**Adjusting share of Mg replaced by Ga to reach a chosen density in MgBe3 (P-6m2)**

Question: at which share of Mg replaced by Ga does the density of MgBe3 (P-6m2) reach 2.09 g/cm³, within 0.10 g/cm³? Calculations with PBEsol in VASP are used to find out. Runs can be done only at 0, 33.3, 66.7 and 100 %.

The first setting tried is 0 %, which gives 1.85 g/cm³. First run used the outermost setting, and the value was too low. That leaves settings on one side only. Next: 33.3 %, which gives 2.48 g/cm³. Between 0 % and 33.3 % the result passes 2.09 g/cm³, yet both miss the tolerance. There is no setting in between. Best available: 0 %, giving 1.85 g/cm³. By a straight line between the two, the target would be reached at roughly 13 %.